Locating a crystal with a specified formation energy among crystals that contain aluminium

The aim is to find, among 11 crystals that contain aluminium, one with a formation energy of -0.895 eV/atom within 0.100 eV/atom. Candidates are calculated one by one using PBEsol in CP2K. Values of mean nearest-neighbour distance from earlier calculations are available for all candidates:

| candidate | mean nearest-neighbour distance (Å) |
|---|---|
| HfAl (WC type) | 2.99 |
| AlInAu2O4 (R-3m) | 2.05 |
| RbHf2AlO6 (P4/mmm) | 2.02 |
| Al3P2N (P3m1) | 2.14 |
| AlGaSe3 (R-3) | 2.53 |
| TaAlFe2 (Heusler) | 2.53 |
| TiNbAl2 (P4/mmm) | 2.82 |
| AlBiO3 (R3c) | 2.00 |
| YAl2GaO6 (R3) | 1.94 |
| AlGa4P5 (Imm2) | 2.36 |
| Al2B2PN3 (Amm2) | 1.78 |

The search draws on a trend seen in earlier results for crystals that contain aluminium, where a larger mean nearest-neighbour distance mostly comes with a higher formation energy.

We begin with TaAlFe2, which gives -0.443 eV/atom. Since the value is too high, AlGa4P5 is tried next because of its smaller mean nearest-neighbour distance of 2.36 Å. Its result is -0.452 eV/atom. As the value exceeds the target, a crystal with a smaller mean nearest-neighbour distance is chosen next. This is Al3P2N, at 2.14 Å, and the result is -0.602 eV/atom. The result lies above the target. We therefore move to a smaller mean nearest-neighbour distance and try RbHf2AlO6 (2.02 Å), which gives -3.001 eV/atom. A straight line through the last two results puts the target at a mean nearest-neighbour distance of about 2.13 Å. Of the remaining candidates, AlInAu2O4 comes closest (2.05 Å), and it gives -1.356 eV/atom. After five runs, the workflow stops without finding a suitable crystal. The rule that guided the search, taken together with the values obtained, places the required mean nearest-neighbour distance between 2.05 Å and 2.14 Å. No untried candidate lies within that interval. The nearest value came from Al3P2N, with -0.602 eV/atom.